The question here concerns Ag2Au (C2/c): what share of Ag replaced by Pt brings its formation energy to −0.0558 eV/atom, give or take 0.0050 eV/atom? Calculations with r2SCAN, carried out in VASP, provide the answer. Runs can be made at 0, 25, 50, 75 and 100 %, but not at values in between or beyond these.

The search opens with a run at 100 %, and the result is 0.0740 eV/atom. The first run already used a setting at one end of the available range, and its value came out too high. Only settings on one side of it are therefore left to try, so the search moves on to 50 %, which gives −0.0127 eV/atom. The linear estimate based on the two most recent runs is about 25 %. Since 25 % is the nearest setting available, we calculate there and find −0.0551 eV/atom. This lies within the tolerance of the target, so the search ends here.